**Matching a wanted mean nearest-neighbour distance in SiGe7 (Cm) by changing the strain along [100] under uniaxial stress**

The question is at which strain along [100] under uniaxial stress the mean nearest-neighbour distance of SiGe7 (Cm) reaches 2.444 Å, within 0.001 Å. I answer it with r2SCAN calculations in GPAW. The available runs cover 0, +0.75, +1.5 and +2.25 %, with nothing in between.

The first result, at 0 %, is 2.432 Å. At this point the result is too low, and stretching a crystal usually moves its atoms apart. That points to +1.5 %, and the run there gives 2.440 Å.

The linear estimate from the last two runs puts the target at about +2.25 %. At +2.25 %, the closest setting I can use, the value is 2.444 Å. This lies within the tolerance, so I stop the search.